The task is to find, among 16 crystals of space group Pnma, a crystal whose mean nearest-neighbour distance is 2.2164 Å within 0.0500 Å. The calculations use MACE-MPA-0+D3(BJ) in MACE. They are done one candidate at a time. We already know the mean atomic mass of every candidate. It is listed below:

| candidate | mean atomic mass (u) |
|---|---|
| Li3AsO4 | 20 |
| YbH2 | 58 |
| YAlO3 | 33 |
| SbSeBr | 94 |
| BaI2 | 130 |
| Li3NO4 | 12 |
| TiNiGe | 60 |
| ScTa3O9 | 56 |
| LaLuSe3 | 110 |
| HgO | 108 |
| TiPtSi | 90 |
| Bi2Se3 | 131 |
| GeF2 | 37 |
| Lu3NbO7 | 66 |
| Li3PO4 | 14 |
| AsPO4 | 28 |

Among crystals of space group Pnma, a higher mean atomic mass mostly goes with a larger mean nearest-neighbour distance. Earlier results show this. It guides which candidate to try next.

1. The first candidate is YAlO3. Its mean nearest-neighbour distance comes out as 1.9786 Å.
2. Below the target, so we move to a higher mean atomic mass. YbH2 (58 u) yields 2.2306 Å.

This crystal is the one sought. The search took two runs.